Locating a target formation energy within crystals that contain aluminium

This search determines which of 8 crystals that contain aluminium reaches a formation energy of -0.18 eV/atom within 0.03 eV/atom. The formation energy is obtained with PBE in VASP 6.6.1, for one candidate per run.

Table: mean nearest-neighbour distance of each candidate, taken from earlier calculations.

```
candidate  structure  mean nearest-neighbour distance (Å)
YAlIn2N4        Cmmm                               2.2169
Al4GaN5         C2/m                               2.0347
Zr2TiAl         R-3m                               2.9427
MgAlGaSe4        R3m                               2.5021
MnAl2Ag       P4/mmm                               2.6364
Sc7AlN8         R-3m                               2.2282
Al4SbAs2P        R3m                               2.4736
Al6P5N          P31m                               2.1857
```

Selection rule, valid for crystals that contain aluminium: a larger mean nearest-neighbour distance mostly indicates a higher formation energy, according to earlier results.

1. The first candidate is Al6P5N. Its formation energy is -0.68 eV/atom.
2. To raise the result, MgAlGaSe4 is chosen, whose mean nearest-neighbour distance is larger (2.5021 Å). Its value is -0.77 eV/atom.
3. The result for MgAlGaSe4 moved away from the target, contrary to the rule of thumb. Mean nearest-neighbour distance therefore does not determine the outcome alone. The search continues. To raise the result, Zr2TiAl is chosen, whose mean nearest-neighbour distance is larger (2.9427 Å). Its value is -0.17 eV/atom.

This is the crystal that was looked for. No further candidates are examined.